Goal: find, among 13 crystals of space group Cm, one with a density of 5.249 g/cm³ (±0.100 g/cm³). Each candidate is calculated in turn with PBE+D3(BJ) in the unnamed code.

Known mean atomic mass of each candidate:

```
candidate      mean atomic mass (u)
BiSb3Te5S                       124
TaWS4                            82
Zr2CdHgP3Cl3                     69
NbSnSe2S2                        72
ZrHf2TeSeS4                      87
ZrHf3TeSe3S4                     93
In6Te2SeS3                       93
InBi2SbTe6                      142
Hf2Sn2Se7S                       98
WSeS                             98
Ta2Nb2Te3S5                      91
W2MoSeS5                         78
Al2GaIn3Se3S3                    67
```

For crystals of space group Cm, previous calculations show mean atomic mass and density mostly rising together: a higher mean atomic mass, a higher density. The choice follows from that.

I started with Zr2CdHgP3Cl3. Its density comes out as 5.113 g/cm³.

Too low. A higher mean atomic mass should help, so the next candidate is NbSnSe2S2, with a mean atomic mass of 72 u. It gives 5.155 g/cm³.

This crystal fits, so the search stops.